Out of 15 films that contain aluminium, which one has an ionisation energy of 5.725 eV (within 0.200 eV)? To find out, we calculated the ionisation energy for the candidates one after the other, using PBEsol in CP2K.

The table below lists the band gap of each candidate, taken from earlier calculations.

| candidate | crystal structure | film | band gap (eV) |
|---|---|---|---|
| AlIn2As2P(010) | Imm2 | 18.7 Å | 0.81 |
| Al2SiO5(001) | Cmcm | 9.1 Å | 5.12 |
| AlGa2Sb3(110) | C222_1 | 17.4 Å | 0.55 |
| ScAlGaN3(010) | Imm2 | 8.7 Å | 1.88 |
| Al2GaInN4(100) | I-4 | 11.4 Å | 0.34 |
| YAl2N3(10-10) | P-3m1 | 13.4 Å | 0.17 |
| MgAlInO4(11-20) | R3m | 4.9 Å | 1.67 |
| Al4N3F3(100) | C2 | 16.2 Å | 1.65 |
| AlN(0001) | P6_3/mmc | 10.5 Å | 3.42 |
| Al2AsP(110) | – | 8 Å, P at the surface | 1.12 |
| LaAlO3(11-20) | R-3c | 10.7 Å | 3.55 |
| AlInSbAs(11-20) | R3m | 8.6 Å | 0.83 |
| TaAlO4(001) | C2/m | 18.4 Å | 3.84 |
| VAlC2(10-10) | P6_3mc | 5.7 Å | 0.39 |
| Y2ScAlN4(010) | C2/m | 4.9 Å | 0.54 |

For films that contain aluminium, a larger band gap usually goes along with a higher ionisation energy, based on earlier results. This helped us choose the next candidate.

The first candidate is AlInSbAs(11-20), and its ionisation energy comes out as 4.933 eV.

This is too low, so next we tried a crystal with a larger band gap: MgAlInO4(11-20), whose band gap is 1.67 eV. It gives 5.626 eV.

That is close enough, so this is the one.